## Finding the biaxial strain in the (0001) plane that gives Ba2TaBiO6 (R-3) the minimum direct gap I want

Which biaxial strain in the (0001) plane brings the minimum direct gap of Ba2TaBiO6 (R-3) to 3.64 eV, within 0.01 eV, can be answered with HSE06@PBE calculations in GPAW, and that is what was done here. The crystal structures were relaxed beforehand with PBEsol. Only -1, 0, +1 and +2 % are available as settings for the runs.

At 0 %, the first result is 3.71 eV. The result lies above the target, and a second run at +1 % is needed to see which way the value moves. It comes out at 3.66 eV.

Continuing in the same direction to +2 %, since the previous step did not go far enough, gives 3.60 eV. The target of 3.64 eV lies between the results for +1 % and +2 %, which are neighbouring settings, but neither result is within the tolerance. The closest is +1 % at 3.66 eV, and a straight line between the two results would reach the target at about +1.3 %.